At which pressure does the lattice parameter b of GaIn3As4 (Amm2) reach 8.3998 Å, within 0.0200 Å? PBE calculations in GPAW answer this. The accessible settings are limited to 0, 2, 4, 6 and 8 GPa.

The first run, at 0 GPa, gives 8.5949 Å.
The current value is too high, and pressure usually shortens the lattice parameters. This points to 2 GPa as the next setting. It gives 8.4958 Å.
A straight line through the last two runs reaches the target at about 3.9 GPa. The nearest available setting, 4 GPa, gives 8.4117 Å.
The value falls within the tolerance, and no further runs are needed.